# Tuning the effective hole mass of Si2GeN4 (Pm) by biaxial strain in the (100) plane

This memo reports a search for the biaxial strain in the (100) plane at which Si2GeN4 (Pm) has an effective hole mass of 2.005 mₑ, to within 0.004 mₑ. All runs use GFN1-xTB in tblite 0.8.0. Runs are available only at -1.2, 0, +1.2 and +2.4 %.

Starting at 0 % yields 1.967 mₑ. Too low. With only one point the direction is unclear, so +2.4 % was tried next, giving 2.046 mₑ.

On a linear estimate the target lies at about +1.2 %. Running at the nearest available setting, +1.2 %, yields 2.003 mₑ. That is within tolerance of the target, so the search stops here.